Using SevenNet-l3i5 in SevenNet 0.13.0, we searched for the biaxial strain in the (0001) plane giving a volume per atom of 9.70 Å³ for AlGaO3 (R3c), to within 0.02 Å³. The available runs covered 0, +1.2, +2.4 and +3.6 % and no other settings.

At +3.6 %, the first result was 9.86 Å³. So far the value had been too high. As stretching a crystal usually gives it more volume, the search continued at +2.4 %, where the result was 9.70 Å³. That result lay close enough to the target of 9.70 Å³, so no further runs were made.